Candidate by candidate, PBEsol calculations in VASP test 11 crystals of three elements for an electronic permittivity within 0.2 of 4.0.

From earlier calculations, the minimum direct gap of each candidate is known. The values are as follows.

```
candidate     structure  minimum direct gap (eV)
HfTi2O6              C2                      3.9
NaAgCl2          P4/mmm                      3.3
YTaO4              P2/c                      4.4
ZnBeS2           Pmc2_1                      3.2
BaBrF            P4/nmm                      4.7
Sr4Te3Se          Pm-3m                      1.6
CaHF       half-Heusler                      4.9
Al4As3P              Cm                      1.7
AlCuS2            I-42d                      1.8
CaPbF4             R-3m                      4.9
Sr2CaO3           P-3m1                      3.4
```

The search draws on a trend in earlier results for crystals of three elements. Those with a larger minimum direct gap mostly show a lower electronic permittivity.

First up is HfTi2O6, yielding 3.3.

Too low. We turn to NaAgCl2, whose minimum direct gap is smaller at 3.3 eV, and obtain 4.0.

The result meets the target of 4.0, so this crystal is the answer.